Using VASP at the PBEsol level, I search 13 germanium-doped crystals for a maximum gap near the Fermi level of 2.901 eV, with a tolerance of 0.090 eV, calculating one candidate at a time.

I start from the distance to the site's neighbours values of the candidates, known from earlier calculations and collected in the following table.

| candidate | crystal structure | defect | mean distance to neighbours (Å) |
|---|---|---|---|
| Al4GaSb3P2 | R3m | Ge-doped, cell of 30 atoms | 2.48 |
| Cd2SnO4 | Pbam | Ge-doped, cell of 28 atoms | 1.96 |
| LuAl3O6 | R3 | Ge-doped, cell of 40 atoms | 2.08 |
| AlGa4As5 | R3m | Ge-doped, cell of 30 atoms | 2.51 |
| Ga3As2P | Cm | Ge-doped, cell of 24 atoms | 2.42 |
| ZnSiN2 | R3m | Ge-doped, −1.2% biaxial strain in the (0001) plane, cell of 28 atoms | 2.22 |
| GaIn2P3 | P3m1 | Ge-doped, +0.5% biaxial strain in the (0001) plane, cell of 24 atoms | 2.40 |
| Al4InAs2P3 | Imm2 | Ge-doped, cell of 30 atoms | 2.42 |
| Al3GaSb4 | R3m | Ge-doped, cell of 32 atoms | 2.48 |
| AlBN2 | R3m | Ge-doped, cell of 28 atoms | 1.84 |
| AlGa3P4 | P-42m | Ge-doped, +2.4% biaxial strain in the (001) plane, cell of 32 atoms | 2.42 |
| Ga2InP3 | I-4m2 | Ge-doped, cell of 30 atoms | 2.41 |
| Al2B3P5 | Cm | Ge-doped, cell of 30 atoms | 2.32 |

I guide the selection by a trend seen in earlier results for germanium-doped crystals: a larger distance to the site's neighbours mostly comes with a smaller maximum gap near the Fermi level.

The first candidate is Ge-doped GaIn2P3, for which I obtain 0.476 eV. Too low. A crystal with a smaller distance to the site's neighbours comes next, namely Ge-doped AlBN2 at 1.84 Å, which gives 2.872 eV. This crystal is the one sought, as its value is close enough to 2.901 eV to meet the tolerance.